### Search over pressure for a target volume per atom of Te (P3_121)

Calculations with HSE06 in VASP are used to find the pressure at which the volume per atom of Te (P3_121) comes to 36.2 Å³, within 0.2 Å³. The runs are limited to 0, 0.5, 1, 1.5 and 2 GPa, and no other settings can be calculated.

A first run was made at 1 GPa, giving 33.8 Å³.

The value obtained so far is too low. Since pressure lowers the volume per atom, the next run is made with 0 GPa, which gives 36.2 Å³.

The result lies within the tolerance of the target, and no further runs are made. In total, two runs were required.